# Finding the share of Si replaced by Sn that gives Si (diamond) a set Young's modulus

Task: find the share of Si replaced by Sn at which Si (diamond) has a Young's modulus of 48 GPa ± 4 GPa, using PET-MAD-S 1.6 in UPET. You can run the calculation at 0, 37.5, 50, 75 and 100 %, but at no other setting.

The run at 75 % comes first and returns 59 GPa. The value exceeds the target. To find the direction, a second run is made at 37.5 %. It gives 92 GPa. Since the step went the wrong way, 100 % on the other side is next. It gives 49 GPa. The result is close enough to 48 GPa, and the search ends here.